Calculations with PBE in VASP 6.6.1 determine the strain along [010] under uniaxial stress at which the transverse strain of Cu2BiSbS4 (P2_1/m) comes to -0.57 %, within 0.07 %. Runs can be performed at -2.4, -1.2, +1.2 and +2.4 % and at no other setting.

A first run at -2.4 % yields 0.74 %. The current value is too high. It is known that a crystal that is stretched in one direction usually shrinks across it, so the search moves to -1.2 % and obtains 0.36 %.

The last two runs, joined by a straight line, reach the target at about +1.7 %. The run at +1.2 %, the nearest setting, yields -0.37 %. A linear estimate from the last two runs puts the target near +1.9 %. The closest setting available is +2.4 %, which gives -0.73 %. No setting meets the tolerance. The target -0.57 % lies between the results for +1.2 % and +2.4 %, but neither is close enough. The nearest is +2.4 %, with -0.73 %. Linear interpolation reaches the target at about +1.9 %.